Crystals of space group P4/mmm that contain oxygen: search by Young's modulus

This page follows a search among 11 crystals of space group P4/mmm that contain oxygen for a Young's modulus of 199.80 GPa, within 5.00 GPa. Each candidate gets its own MACE-MPA-0 calculation in MACE. The table below lists the formation energy of each candidate from earlier calculations.

```
candidate   formation energy (eV/atom)
BaEuTi2O6                      -3.2621
Ba2TaAsO6                      -2.6153
BaZrSeO2                       -2.5629
CaZrSeO2                       -2.5229
KSrNb2O6                       -2.7938
Mg3ZnO4                        -2.4839
BaRu2PbO6                      -1.4624
Ba3HfNb2O9                     -3.1086
SrZrSeO2                       -2.5856
Hf2SnPbO6                      -2.6502
Pt2SeO                          0.3665
```

We choose candidates using a trend from earlier results for crystals of space group P4/mmm that contain oxygen: where the formation energy is higher, the Young's modulus is mostly lower.

For KSrNb2O6, the first candidate, we get 216.42 GPa.

This is too high, so we move to a crystal with a higher formation energy: CaZrSeO2, with -2.5229 eV/atom. It gives 124.46 GPa.

A straight line through the last two results puts the target at a formation energy of about -2.7448 eV/atom. Of the crystals left, Hf2SnPbO6 comes nearest, with -2.6502 eV/atom. It gives 201.59 GPa.

This crystal matches the target of 199.80 GPa, and the search ends.